The band gap of Ge4Se3S (Pm) and the pressure that delivers it

The aim here is to find the pressure at which Ge4Se3S (Pm) has a band gap of 0.66 eV, give or take 0.03 eV, using calculations with HSE06 in PySCF 2.15.1. Before any of these values were calculated, the structures were relaxed using rev-vdW-DF2. Any answer has to come from a short list, since runs are available at 0, 2, 4 and 6 GPa and nowhere in between.

We begin at 4 GPa, which yields 0.83 eV. The result lies above the target. To learn which way to move, we need a second point, so the next run is at 0 GPa. It comes out at 1.31 eV. The linear estimate from the two latest runs is about 5.4 GPa. Running at 6 GPa, the nearest possible setting, gives 0.65 eV. This falls within the tolerance of the target, and the search ends after three runs.